**Crystals that contain tellurium: selection of a crystal with a given band gap**

A crystal with a band gap of 0.71 eV, within a tolerance of 0.06 eV, is sought among 16 crystals that contain tellurium. Calculations are performed one crystal at a time, with LDA in GPAW 26.7.0. The table below lists the formation energy of the candidates, as determined in earlier calculations.

```
candidate         structure  formation energy (eV/atom)
CaTe              rock salt                       −1.70
Zn8Cd2Te5Se4S            Pm                       −0.50
YAgTe2                I-42d                       −0.66
Mg5CdTe6                 C2                       −0.73
WTeSe                 P-6m2                       −0.34
KLaTe2                 R-3m                       −1.46
ScRhTe         half-Heusler                       −1.14
Cd6Te3SeS2               Cm                       −0.48
Zn6Te2SeS3             P3m1                       −0.63
Zn2TeSe                R-3m                       −0.27
AlCuTe2                P3m1                       −0.23
GeSnTe2              P4/mmm                       −0.15
AgAuHgSiTe4             I-4                       −0.05
Zn4TeSe2S                Pm                       −0.62
ZnCdTeSe               P3m1                       −0.41
Hg4TeSe3                 Cm                       −0.19
```

Earlier results for crystals that contain tellurium show that those with a higher formation energy mostly have a smaller band gap. This is used to guide the choice of candidates.

The search begins with AlCuTe2, giving 0.00 eV.

As the last result is too low, Mg5CdTe6, with a lower formation energy (−0.73 eV/atom), was calculated next and gave 0.33 eV.

A straight line through the last two results put the target at a formation energy of about −1.31 eV/atom. Of the remaining candidates, KLaTe2 came nearest (−1.46 eV/atom) and gave 1.43 eV.

Joining the last two results by a straight line, the target corresponds to a formation energy of approximately −0.98 eV/atom. The calculation for ScRhTe, the nearest remaining candidate at −1.14 eV/atom, gave 0.68 eV.

This crystal reproduces 0.71 eV within the tolerance and is therefore the one that was looked for.